## Ga2Ge2Te5 (P-3m1): adjusting pressure to reach a set density

Runs with rVV10 in VASP search for the pressure that brings the density of Ga2Ge2Te5 (P-3m1) to 6.357 g/cm³, within 0.020 g/cm³. At 0, 1, 2 and 3 GPa a run is possible, and at no other setting.

At 0 GPa, the first result is 5.934 g/cm³. Current value: too low. It is known that pressure raises the density. Accordingly, 2 GPa comes next and gives 6.236 g/cm³. From the last two runs, a linear estimate gives roughly 2.8 GPa. 3 GPa is the nearest setting on offer, and it yields 6.367 g/cm³. Close enough to 6.357 g/cm³. The search stops after three runs.

The table gives every run, in order of execution.

\begin{tabular}{lr}
\hline
pressure (GPa) & density (g/cm³) \\
\hline
0 & 5.934 \\
2 & 6.236 \\
3 & 6.367 \\
\hline
\end{tabular}